Target: a volume per atom of 19.15 Å³, within 0.50 Å³. Candidates: 10 crystals of space group R-3m. Method: r2SCAN in VASP, one calculation at a time.

The table gives the mean atomic mass, known for all candidates.

| candidate | mean atomic mass (u) |
|---|---|
| Sr3P2O8 | 34.83 |
| Zr3Nb2N5 | 52.95 |
| Cu2SbBr | 82.19 |
| MgAl3Si8 | 27.49 |
| TaRu | 141.01 |
| SrAg4Sb2 | 108.95 |
| Zn2PBr | 60.41 |
| TiGeN2 | 37.13 |
| AlNi | 42.84 |
| Ba2AsCl | 96.26 |

For crystals of space group R-3m, a higher mean atomic mass mostly goes with a larger volume per atom. We use this to pick the next candidate.

For Sr3P2O8, the first candidate, the calculation gives 12.80 Å³.

Since the result is too low, the next candidate has a higher mean atomic mass. This is Zn2PBr, with 60.41 u. Its result: 19.21 Å³.

The result is within the tolerance. The search ends with this crystal.